**Finding a crystal with the wanted density among crystals that contain iridium**

Our target is a density of 16.2 g/cm³, within 0.3 g/cm³, among 13 crystals that contain iridium. The density is calculated one crystal at a time with MACE-MPA-0 in MACE.

Each candidate's mean atomic mass is known in advance, and the table lists it.

<table>
<tr><th>candidate</th><th>structure</th><th>mean atomic mass (u)</th></tr>
<tr><td>TaCo2Ir</td><td>P4/mmm</td><td>122.8</td></tr>
<tr><td>ScTiIr6B</td><td>F-43m</td><td>139.7</td></tr>
<tr><td>Zr4CoIr3Sb4</td><td>P-43m</td><td>124.0</td></tr>
<tr><td>FeIr2Sn3</td><td>Cmmm</td><td>132.7</td></tr>
<tr><td>HfIrRu2O8</td><td>C2/m</td><td>58.4</td></tr>
<tr><td>Li2IrReO6</td><td>R-3</td><td>48.8</td></tr>
<tr><td>IrRu3O8</td><td>P2/m</td><td>52.0</td></tr>
<tr><td>KIr4O8</td><td>I4/m</td><td>72.0</td></tr>
<tr><td>PtIrRuW</td><td>Pmm2</td><td>168.1</td></tr>
<tr><td>Pt2RhIrO8</td><td>Pmmm</td><td>67.8</td></tr>
<tr><td>ScIr2</td><td>cubic Laves</td><td>143.1</td></tr>
<tr><td>IrSe2</td><td>Pa-3</td><td>116.7</td></tr>
<tr><td>FeNi2Ir</td><td>Pmm2</td><td>91.4</td></tr>
</table>

The choice is guided by earlier results for crystals that contain iridium, in which those with a higher mean atomic mass mostly have a higher density. We begin with PtIrRuW, which gives 18.9 g/cm³. That is too high, so next we take a crystal with a lower mean atomic mass: ScTiIr6B, whose mean atomic mass is 139.7 u. It gives 16.3 g/cm³. That is within the tolerance, so the search is over.